## Finding the biaxial strain in the (001) plane that gives BaYSe2F (P4/mmm) a wanted volume per atom

We want to find the biaxial strain in the (001) plane at which BaYSe2F (P4/mmm) attains a volume per atom of 26.250 Å³, to within 0.070 Å³. This is done with a series of calculations using r2SCAN in the unnamed code. In answering it, we can draw only on calculations at -3, -2, -1 and 0 %, the settings at which runs are possible.

The search opens with a run at 0 %, and the result is 27.196 Å³.

The result up to this point is too high. It is known that stretching a crystal usually gives it more volume, so the setting has to be shifted accordingly, and with −1 % the calculation gives 26.719 Å³.

The linear estimate based on the two most recent runs is about −2.0 %. Since −2 % is the nearest setting available, we calculate there and find 26.250 Å³.

Since this is within the tolerance, no further runs are needed, and the search ends after three runs.

All of the calculations mentioned above appear in the table below, listed in the order in which they were run.

| strain (%) | volume per atom (Å³) |
|---|---|
| 0 | 27.196 |
| −1 | 26.719 |
| −2 | 26.250 |